Target: a longitudinal speed of sound of 6.0 km/s ± 0.1 km/s, among 12 crystals that contain hafnium. Each longitudinal speed of sound is calculated individually with vdW-DF-cx in SIESTA 5.4.2. The mean atomic mass of each candidate is already known:

\begin{tabular}{lrr}
\hline
candidate & structure & mean atomic mass (u) \\
\hline
HfSnC2 & P-4m2 & 80.3 \\
HfMoN2 & P-6m2 & 75.6 \\
HfNiSi & half-Heusler & 88.4 \\
HfN & rock salt & 96.2 \\
BaSrHfTiO6 & F-43m & 54.7 \\
LiHfAlPd & F-43m & 79.7 \\
HfWN2 & P-6m2 & 97.6 \\
HfNiGe & half-Heusler & 103.3 \\
HfTiO4 & I4\_1md & 48.4 \\
HfIr3 & Cu3Au type & 188.8 \\
HfSiC2 & P-4m2 & 57.6 \\
HfPtSi & half-Heusler & 133.9 \\
\hline
\end{tabular}

For crystals that contain hafnium, earlier results link a higher mean atomic mass to a lower longitudinal speed of sound in most cases. This trend guides which candidate is tried next.

The search begins with BaSrHfTiO6, whose longitudinal speed of sound is 6.9 km/s. That is too high, so a crystal with a higher mean atomic mass comes next: HfWN2, with a mean atomic mass of 97.6 u. It gives 6.0 km/s. This crystal meets the target of 6.0 km/s within tolerance, so the search stops.